## A search among crystals of space group P-4m2 for a chosen c-axis lattice thermal conductivity at 300 K

Among 11 crystals of space group P-4m2, I looked for one with a c-axis lattice thermal conductivity at 300 K of 25.89 W/(m K), within 1.00 W/(m K), calculating the c-axis lattice thermal conductivity at 300 K with PET-MAD-S 1.6 in UPET for one candidate at a time.

For each candidate, the Debye temperature has been calculated previously and is given in the following table.

| candidate | elastic Debye temperature (K) |
|---|---|
| ScInN2 | 418 |
| TiSnC2 | 453 |
| MgHgSe2 | 182 |
| YGaN2 | 389 |
| Si3Ge | 490 |
| Cd2SeS | 191 |
| AlInP2 | 370 |
| CdZnS2 | 268 |
| MgZnSe2 | 266 |
| AlInAs2 | 290 |
| Al4AsP3 | 491 |

To choose the next candidate, I relied on earlier results for crystals of space group P-4m2: those with a higher Debye temperature mostly show a higher c-axis lattice thermal conductivity at 300 K. The first candidate was MgHgSe2, for which the c-axis lattice thermal conductivity at 300 K came out as 1.09 W/(m K). This value is too low. A higher Debye temperature was called for, so I chose AlInAs2, at 290 K, which gave 21.10 W/(m K). Since this falls short of the target, I turned to a crystal with a higher Debye temperature, namely AlInP2 (370 K), and obtained 25.30 W/(m K). This is the crystal I was looking for, so the search ends here.